The share of Nb replaced by V is sought at which the lattice parameter a of NbB2 (P6/mmm) comes to 3.026 Å, within 0.006 Å. The lattice parameter a is calculated with PBEsol in VASP 6.6.1. Runs can be made only at 0, 33.3, 66.7 and 100 %.

Starting at 33.3 %: 3.062 Å.

The result exceeds the target. To find the direction, a second run is made at 100 %, giving 2.983 Å.

A straight line through the last two runs reaches the target at about 64 %. The nearest available setting is 66.7 %, which gives 3.025 Å.

That meets the target of 3.026 Å within the tolerance, so no further run is needed.

Each run described above appears below, listed in the order it was made.

| share replaced (%) | a (Å) |
|---|---|
| 33.3 | 3.062 |
| 100 | 2.983 |
| 66.7 | 3.025 |